To find which of 11 crystals that contain sodium reaches a band gap of 2.5 eV within 0.2 eV, the candidates are calculated one by one with LDA in FLEUR. Structural relaxation had already been done with PBE, and the calculations use those structures.

Already known for all candidates, the mean atomic mass is collected in the table below.

```json
[
  {"candidate": "Na2Li4CdCl8", "structure": "I4/mmm", "mean atomic mass (u)": 31.3},
  {"candidate": "Na2AgSb", "structure": "Cmcm", "mean atomic mass (u)": 68.9},
  {"candidate": "NaHg2", "structure": "P6/mmm", "mean atomic mass (u)": 141.4},
  {"candidate": "NaSnBr2Cl", "structure": "P4/mmm", "mean atomic mass (u)": 67.4},
  {"candidate": "Na4Li2CdCl8", "structure": "I4/mmm", "mean atomic mass (u)": 33.5},
  {"candidate": "NaAgO", "structure": "half-Heusler", "mean atomic mass (u)": 49.0},
  {"candidate": "Na4Ag2SbAs", "structure": "Amm2", "mean atomic mass (u)": 63.0},
  {"candidate": "NaSrGa6", "structure": "P4/mmm", "mean atomic mass (u)": 66.1},
  {"candidate": "KNaLi2I2Cl2", "structure": "R3m", "mean atomic mass (u)": 50.1},
  {"candidate": "NaAuF4", "structure": "I4/mcm", "mean atomic mass (u)": 49.3},
  {"candidate": "Na4AgCl5", "structure": "Immm", "mean atomic mass (u)": 37.7}
]
```

Among crystals that contain sodium, a higher mean atomic mass has mostly gone with a smaller band gap in earlier results, and the choice of candidates follows this.

For NaAgO, the first candidate, the band gap comes out as 0.0 eV. Too low a result points to a lower mean atomic mass, and Na2Li4CdCl8, at 31.3 u, is calculated next, yielding 3.9 eV. The last two results, joined by a straight line, point to a mean atomic mass of about 37.7 u. With 37.7 u, Na4AgCl5 comes closest of the remaining candidates. Its result is 2.4 eV. Na4AgCl5 meets the target with 2.4 eV, after three runs.